The aim is to find the pressure at which the volume per atom of ZnO (P4_2/mnm) reaches 12.684 Å³, within 0.030 Å³. This is determined by calculations with SevenNet-l3i5 in SevenNet. Calculations are available only at the following settings: 0, 1.5, 3, 4.5 and 6 GPa.

An initial calculation at 0 GPa yields 13.001 Å³.
The present value is too high. As pressure lowers the volume per atom, the appropriate next setting is 3 GPa. The calculation at this setting gives 12.679 Å³.
As this lies within the tolerance, the search terminates here.